Using w2dynamics with PBEsol+DMFT, I determine which of 11 crystals of the Cu3Au type has a maximum instantaneous d-shell moment of 1.07 μB, to within 0.06 μB, by calculating one candidate after another. Before these calculations, I had relaxed the crystal structures with PBEsol. The DMFT results are for the paramagnetic state at 600 K.

The table below lists the maximum lasting d-shell moment of each candidate, taken from earlier calculations.

```json
[
  {"candidate": "VFe3", "max. lasting moment of a d shell (μB)": 0.645},
  {"candidate": "Co3Rh", "max. lasting moment of a d shell (μB)": 0.736},
  {"candidate": "AlNi3", "max. lasting moment of a d shell (μB)": 0.147},
  {"candidate": "Mn3Ga", "max. lasting moment of a d shell (μB)": 1.858},
  {"candidate": "TaFe3", "max. lasting moment of a d shell (μB)": 0.738},
  {"candidate": "Co3Pt", "max. lasting moment of a d shell (μB)": 0.904},
  {"candidate": "FePd3", "max. lasting moment of a d shell (μB)": 2.990},
  {"candidate": "Ni3Pt", "max. lasting moment of a d shell (μB)": 0.308},
  {"candidate": "CoPt3", "max. lasting moment of a d shell (μB)": 1.673},
  {"candidate": "NbFe3", "max. lasting moment of a d shell (μB)": 0.766},
  {"candidate": "Ni3Sn", "max. lasting moment of a d shell (μB)": 0.089}
]
```

Guide for the search: among crystals of the Cu3Au type, earlier results show that a larger maximum lasting d-shell moment mostly comes with a larger maximum instantaneous d-shell moment.

1. My first calculation is for VFe3. It gives 1.89 μB.
2. Too high. The next candidate has a smaller maximum lasting d-shell moment: Ni3Sn (0.089 μB). The result is 0.98 μB.
3. Drawing a straight line through the last two results gives a maximum lasting d-shell moment of about 0.144 μB for the target. Of those left, AlNi3 is closest, at 0.147 μB. The result is 1.00 μB.
4. The value is below the target. I move to Ni3Pt, whose maximum lasting d-shell moment is larger (0.308 μB), and obtain 1.05 μB.

This is the crystal sought. The search is complete.